Using PBE in GPAW, the biaxial strain in the (11-20) plane is varied until the density of Al2SbAs (R3m) lies within 0.01 g/cm³ of 3.78 g/cm³. Runs are possible at -2, -1, 0, +1 and +2 % only, so the answer has to be one of these settings.

A first run is made at 0 % and gives 3.89 g/cm³.

So far the result is too high, and because stretching a crystal usually lowers its density, the search moves to +1 %. There the calculation gives 3.83 g/cm³.

A straight line through the last two runs reaches the target at about +1.8 %. The nearest available setting is +2 %, which gives 3.78 g/cm³.

That result lies close enough to 3.78 g/cm³, so no further run is needed.